Pt3IrSi4 (Pm): solving for the share of Si replaced by Ga at a given lattice parameter b

The task is to find the share of Si replaced by Ga that puts the lattice parameter b of Pt3IrSi4 (Pm) at 3.5761 Å, with a tolerance of 0.0010 Å. We calculate with r2SCAN, using VASP. The available settings are 0, 6.25, 12.5 and 25 %. There are no runs at any other setting.

The first calculation, at 0 %, yields 3.5947 Å. Too high at an extreme setting means the search can only move one way. The next run uses 6.25 % and returns 3.5921 Å. Closer, but not there yet. Further in the same direction, at 12.5 %, we get 3.5910 Å. Right direction, too short a step. So we go on to 25 %, which gives 3.5754 Å. This lies within the tolerance of the target, and the search is done. Interpolated between the runs, the setting for exactly 3.5761 Å is about 24.44 %.